Finding the biaxial strain in the (010) plane that gives Si4Ge6SnPb (Pm) a wanted volume per atom

Question: at what biaxial strain in the (010) plane is the volume per atom of Si4Ge6SnPb (Pm) equal to 22.67 Å³, within 0.09 Å³? Method: r2SCAN calculations with VASP 6.6.1. Only the settings -4.5, -3, -1.5 and 0 % are available for runs.

A first run at 0 % gives 23.93 Å³. The current value is too high. Since stretching a crystal usually gives it more volume, we choose -1.5 %, and the result is 23.38 Å³. A linear estimate from the last two runs points to about -3.4 %, so we run at -3 %, the closest setting, and get 22.88 Å³. The step helped but was too short. Continuing to -4.5 % gives 22.44 Å³. Neither -4.5 % nor -3 % lands within the tolerance, although their results lie on either side of 22.67 Å³. Of the two, -3 % comes closest, with 22.88 Å³. Linear interpolation suggests the target would be met at about -3.7 %.